The target was a maximum zone-centre phonon frequency without LO shift of 273.86 cm⁻¹ for CdO (rock salt), within 1.00 cm⁻¹, reached by varying the strain along [001] under uniaxial stress. The calculations used PBEsol in Quantum ESPRESSO 7.5. Runs were possible only at 0, +0.75, +1.5 and +2.25 %.

Run 1 was made at 0 % and gave 254.10 cm⁻¹. The search opened at an extreme setting. The value there was under the target, so the next run moved inward to +0.75 %, which yielded 261.06 cm⁻¹. A straight line through the two latest runs gave about +2.13 % for the target, so the next run was at +2.25 %, the closest available. It gave 274.26 cm⁻¹. This was close enough to 273.86 cm⁻¹ to end the search. In total it took three runs.